# The band gap across crystals of two elements: looking for a given value

Which of 15 crystals of two elements has a band gap of 5.637 eV, within 0.200 eV? To find out, I calculated the band gap for one candidate at a time. I used PBEsol+D3(BJ) in Quantum ESPRESSO. Before these calculations, all structures were relaxed with PBEsol. The mean atomic mass is already known for every candidate. It is listed in the table below.

```
candidate,structure,mean atomic mass (u)
SnAs,rock salt,96.8
SiO2,P6_222,20.0
CdSe,zinc blende,95.7
InS,Pnnm,73.4
InSe,Pnnm,96.9
AuSn,NiAs type,157.8
InTe,Pnnm,121.2
Hg3Sb2,P-3m1,169.1
LiAg2,CdI2 type,74.2
In2Au,antifluorite,142.2
AlN,wurtzite,20.5
LiCu2,CdI2 type,44.7
ZnO,wurtzite,40.7
Si3N4,P6_3/m,20.0
SiO2,rutile,20.0
```

Earlier results for crystals of two elements show a trend. Those with a higher mean atomic mass mostly have a smaller band gap. We use this to guide the choice. The search begins with Hg3Sb2. Its band gap is 0.000 eV. This result is too low. So the next candidate should have a lower mean atomic mass. I chose ZnO, with a mean atomic mass of 40.7 u. It gives 0.721 eV. The result falls short of the target. The next crystal needs a lower mean atomic mass. SiO2 (P6_222) fits this with 20.0 u. Its result is 5.550 eV. The target of 5.637 eV is met within the tolerance. The search over crystals took three runs.